Adjusting the share of P replaced by As to obtain a chosen lattice parameter a for Mg2PBr (P-6m2)

This study searches for the share of P replaced by As that brings the lattice parameter a of Mg2PBr (P-6m2) to 4.675 Å, to within 0.004 Å, using PBEsol calculations in Quantum ESPRESSO 7.5. Runs can be performed at 0, 33.3, 66.7 and 100 %, and at no settings in between.

The first run, at 33.3 %, gives 4.614 Å.

The first value lies below the target, but with only one point the direction is unclear. A second run at 100 % gives 4.673 Å. That value is close enough to the target of 4.675 Å, and no further runs are needed.